Search among crystals that contain aluminium for a chosen effective electron mass

Among 8 crystals that contain aluminium, one is sought whose effective electron mass lies within 0.02 mₑ of 0.20 mₑ. Candidates are calculated one after the other, using r2SCAN+rVV10 in VASP 6.6.1. LDA was used for the preceding structure relaxation. The table lists the band gap of each candidate, taken from earlier calculations.

| candidate | structure | band gap (eV) |
|---|---|---|
| Al4AsP3 | Amm2 | 1.56 |
| Sc2AlInN4 | Pmm2 | 1.62 |
| GaAlSb2 | Cm | 0.66 |
| Y2Sc6AlInN10 | P1 | 0.85 |
| ScAl2GaO6 | R3 | 5.44 |
| AlGa2InSb4 | Ima2 | 0.45 |
| Y3AlGaIn3N8 | Cm | 1.63 |
| Al2CdTe4 | I-4 | 2.02 |

Within crystals that contain aluminium, the effective electron mass is mostly larger where the band gap is larger. Earlier results show this trend. It guides which candidate comes next.

Starting with AlGa2InSb4 gives 0.05 mₑ. The value falls short. Moving to a larger band gap, the next candidate is Y3AlGaIn3N8 (1.63 eV). It gives 0.20 mₑ. This crystal is the one sought. The search ends.